We search 10 crystals that contain arsenic for a bulk modulus of 117.8 GPa, within 5.0 GPa, calculating one candidate at a time with PBEsol in VASP 6.6.1. Earlier calculations give the volume per atom of each candidate:

```
candidate,structure,volume per atom (Å³)
WSiAs,P4/nmm,15.23
Sc2AsPO8,I-4m2,11.05
In2CdSnAs4,I-42m,28.14
NaZnAs,P4/nmm,19.96
NiAsSe,P2_13,16.10
Ru2AsP,Pmn2_1,14.02
SrSiAs2,I-42d,24.77
GaIn2Sb2As,P3m1,30.50
SrRhAs,P6_3/mmc,22.57
Sc4As3P,Pm-3m,19.44
```

Among crystals that contain arsenic, a larger volume per atom has mostly gone with a lower bulk modulus in earlier results, and the search uses this.

First comes SrRhAs, whose bulk modulus is 81.3 GPa.

Too low. The next candidate should have a smaller volume per atom, so we take Sc4As3P (19.44 Å³). Its result is 95.3 GPa.

The last two results, joined by a straight line, reach the target at a volume per atom of about 14.41 Å³. Next comes Ru2AsP, the closest left at 14.02 Å³, which gives 218.2 GPa.

To lower the result, we choose NiAsSe, whose volume per atom of 16.10 Å³ is larger. The calculation gives 120.6 GPa.

This crystal is therefore the one sought, and the search ends after four runs.